### Which strain along [0001] under uniaxial stress gives Si2GeSn (P3m1) the volume per atom we want?

At which strain along [0001] under uniaxial stress does the volume per atom of Si2GeSn (P3m1) reach 24.11 Å³, within 0.02 Å³? I answer this with PBE calculations in VASP. Runs are available at -3, -2, -1 and 0 % and at no other setting.

I begin with 0 %, which yields 24.52 Å³. With the value too high, I look at what we know: stretching a crystal usually gives it more volume. This points me to -1 %, and that run gives 24.38 Å³. By a straight line through the two most recent points, the target lies at about -2.9 %. At -3 %, the closest setting I can use, I get 24.10 Å³. That is within the tolerance, which ends the search.